At which biaxial strain in the (100) plane does the mean nearest-neighbour distance of NbBiSe4 (P2/m) come to 2.665 Å, within 0.001 Å? This question is addressed by PBE+D3(BJ) calculations performed with VASP. Runs are available exclusively at 0, +1.5, +3 and +4.5 %, and no intermediate settings were examined.

Starting at +1.5 %, we obtain 2.650 Å. The result to date is too low. It is established that stretching a crystal usually moves its atoms apart, so the search continues with +3 %, for which a value of 2.658 Å is obtained.

A linear estimate from the two latest runs gives approximately +4.3 %. Running at the nearest available setting, +4.5 %, yields 2.666 Å. With 2.666 Å at +4.5 %, the target is met after three runs.